### Setting biaxial strain in the (001) plane to reach a chosen minimum direct gap in Sr2ZnN2 (I4/mmm)

For Sr2ZnN2 (I4/mmm), the question is which biaxial strain in the (001) plane yields a minimum direct gap of 2.403 eV, within 0.006 eV. The answer is sought through GLLB-SC calculations performed with GPAW. All calculations start from geometries previously relaxed with PBEsol. The admissible settings are limited to -1, 0, +1 and +2 %.

The search begins at 0 %, which gives 2.362 eV. A second run is needed to find the direction, the first value being too low. It is made at +1 % and gives 2.402 eV. The target is thereby reached within the tolerance, which ends the search after a total of two runs.